This search looks for the strain along [111] under uniaxial stress at which the maximum zone-centre phonon frequency without LO shift of C (diamond) comes to 1357.8 cm⁻¹, within 4.0 cm⁻¹. Each run uses LDA in VASP 6.6.1. Only the values -2.4, -1.2, 0, +1.2 and +2.4 % can be sampled in the calculations.

The search begins at -2.4 %, which gives 1392.0 cm⁻¹. Run one used the outermost setting, and the value came out too high. The remaining settings are all on one side. The search moved to 0 %. This run gave 1320.1 cm⁻¹. A straight line through the last two runs reaches the target at about -1.3 %. The nearest available setting is -1.2 %, which gives 1356.5 cm⁻¹. The result is within the tolerance, so the search stops. In total we made three runs.